We want to find the biaxial strain in the (11-20) plane at which CaMg2BiP (P3m1) has a mean nearest-neighbour distance of 2.7960 Å, give or take 0.0010 Å. To find it, we run LAK calculations in VASP 6.6.1. The available settings are limited to 0, +1.2, +2.4 and +3.6 %.

At 0 %, the first calculation yields 2.7695 Å. Our current value is too low, and stretching a crystal usually moves its atoms apart. The search therefore moves to +2.4 %, which gives 2.7869 Å.

Drawing a straight line through the last two results, we expect the target near +3.7 %. We take the closest available setting, +3.6 %, and get 2.7956 Å. This lies within the tolerance around the target of 2.7960 Å, and the search stops after three runs.